For CoNiGe2 (Pmc2_1), the biaxial strain in the (100) plane giving a strain normal to the plane of 2.9 % within 0.3 % is located with PBE calculations in the unnamed plane-wave code. Calculations are available only at -2, -1, +1 and +2 %.

The first run, at -1 %, gives 1.4 %.

-2 % is chosen next because the value is too low and a crystal that is stretched in a plane usually gets thinner across it. It gives 2.8 %.

This meets the target within tolerance, which ends the search.